## Target density of states near the Fermi level within crystals that contain nickel

This entry searches 12 crystals that contain nickel for a density of states near the Fermi level of 0.300 states/eV per atom. A deviation of 0.060 states/eV per atom is accepted. Each candidate is calculated in turn with LDA (VWN) in FLEUR MaX-R8.1. Before these calculations, all structures were relaxed with PBE.

The candidates and their known mean atomic masses are listed below.

```
candidate,structure,mean atomic mass (u)
ZnNi3C,Pm-3m,50.7
Al2NiPt,Pmmm,76.9
Co2NiCu4Pt,P4mm,78.2
NiCuIrRu,Pmm2,103.9
MnNi2Pt,P2/m,91.9
Ni3Pt,Cu3Au type,92.8
NiSi2,fluorite,38.3
NiSi,Pmmn,43.4
Ti2NiCu3W2,I4mm,89.1
GdNiRuSi2,I-4m2,74.6
Ni2PdPt,P2/m,104.7
Ni5Pt,P2/m,81.4
```

The choice of candidate follows a rule for crystals that contain nickel. In earlier results, a higher mean atomic mass mostly came with a higher density of states near the Fermi level.

The calculation for MnNi2Pt comes first. Its density of states near the Fermi level is 0.981 states/eV per atom.

The target is lower. Hence GdNiRuSi2 is tried, whose mean atomic mass is lower at 74.6 u. Its value is 0.544 states/eV per atom.

This is above the target. The next candidate should have a lower mean atomic mass. The choice is ZnNi3C (50.7 u), which gives 0.825 states/eV per atom.

The result for ZnNi3C moved away from the target. This runs against the rule of thumb. So the mean atomic mass is not all that counts. The search goes on. Since the result is above the target, a crystal with a lower mean atomic mass is chosen next. This is NiSi2, whose mean atomic mass is 38.3 u, and its result is 0.303 states/eV per atom.

This crystal meets the target of 0.300 states/eV per atom. The search ends here.